At which thickness of a film with (001) faces does the density of states near the Fermi level of Fe (bcc) come to 1.083 states/eV per atom, within 0.007 states/eV per atom? Calculations with PBE in VASP answer this. Only the settings 4.2, 9.9, 15.6 and 21.2 Å are available for this search.

The initial setting is 9.9 Å, and the result is 1.164 states/eV per atom.

That exceeds the target. To learn which way to go, a second run at 15.6 Å follows and returns 1.134 states/eV per atom.

Continuing the same way, the search tries 21.2 Å, which yields 1.087 states/eV per atom.

The value falls within the tolerance of the target, which ends the search.